**How the share of S replaced by Te is chosen to give CaS (rock salt) a wanted entropy at 298 K**

At which share of S replaced by Te does the entropy at 298 K of CaS (rock salt) come to 32 J/(K·mol of atoms), within 1 J/(K·mol of atoms)? This is found out here by a series of calculations with PBEsol, carried out in Quantum ESPRESSO 7.5. Runs are restricted to a fixed set of settings, namely 0, 25, 50 and 100 %.

The first run is made at 100 %, and a value of 40 J/(K·mol of atoms) is obtained. The first run was made at an end of the range, and the value obtained was too high. Only the settings on one side therefore remain, so 25 % is tried next. It gives 33 J/(K·mol of atoms). The result is close enough to the target, 32 J/(K·mol of atoms), and no further runs are needed. In total, two runs were made.